### TaSi2 (P6_222): finding the biaxial strain in the plane normal to [001] that gives the wanted shortest interatomic distance

At what biaxial strain in the plane normal to [001] does the shortest interatomic distance of TaSi2 (P6_222) come to 2.558 Å within 0.001 Å? I determined this with r2SCAN calculations in the unnamed plane-wave code. The available runs cover -3.38, -1.75, 0, +1.59 and +2.28 % and nothing in between.

The first run, at 0 %, gives 2.550 Å. Since the result is too low and one point gives no direction, I add a run at −1.75 %. It gives 2.554 Å. Drawing a straight line through the last two results puts the target at about −3.50 %. At −3.38 %, the nearest setting I can use, the result is 2.558 Å. This result meets the target within the tolerance, and three runs were enough.